## Search over biaxial strain in the (001) plane for a target density in TiNb3Co4 (P4/mmm)

The objective was a density of 8.263 g/cm³ (tolerance 0.010 g/cm³) for TiNb3Co4 (P4/mmm), adjusted through the biaxial strain in the (001) plane. Runs were done in VASP 6.6.1 with PBE. Runs were possible only at -2, -1, 0, +1 and +2 %.

The first run, at 0 %, gave 8.190 g/cm³.

The last result was too low. The next setting, -1 %, was chosen on the side indicated by the fact that stretching a crystal usually lowers its density. It gave 8.260 g/cm³. The tolerance was met, and the search ended here.